This search looks through 13 crystals of space group P4/mmm that contain oxygen for a density of states near the Fermi level of 0.129 states/eV per atom, within 0.020 states/eV per atom. I ran PBE calculations in GPAW 26.7.0 for one candidate after another. The volume per atom of each candidate is known from earlier calculations and is listed below.

| candidate | volume per atom (Å³) |
|---|---|
| BaSrNb2O6 | 13.66 |
| NaPbO2 | 14.26 |
| CaRuSeO2 | 16.24 |
| MoSeO2 | 18.23 |
| CaFeO2 | 12.02 |
| SrAl2PbO6 | 11.20 |
| Ba2VSiO6 | 11.95 |
| TiVPb2O6 | 12.24 |
| TiTaPb2O6 | 13.16 |
| CaCoO2 | 11.79 |
| WTeO2 | 19.93 |
| Sr2ScVO6 | 12.74 |
| Ca2TaBiO6 | 15.20 |

For crystals of space group P4/mmm that contain oxygen, earlier results show that a larger volume per atom mostly goes with a lower density of states near the Fermi level, and I choose the next candidate on that basis. I started with MoSeO2 and obtained 0.182 states/eV per atom. The result is above the target. Next came WTeO2, with a larger volume per atom of 19.93 Å³, which gave 0.138 states/eV per atom. With this result inside the tolerance, I have found the crystal, after two runs.